At which strain along [110] under uniaxial stress does the volume per atom of ZnSe (zinc blende) reach 23.42 Å³, within 0.03 Å³? This is answered by calculations with PBE in CP2K. Calculations are available only at the following settings: -2.4, -1.2, 0, +1.2 and +2.4 %.

A first calculation at 0 % returns 23.70 Å³.
Because stretching a crystal usually gives it more volume, a result that is too high tells us which side to search next. The protocol takes -1.2 % and obtains 23.57 Å³.
From the last two results a linear estimate of -2.6 % follows. The nearest available setting to this is -2.4 %, which gives 23.44 Å³.
With this the target of 23.42 Å³ is met within the tolerance, and the search is complete.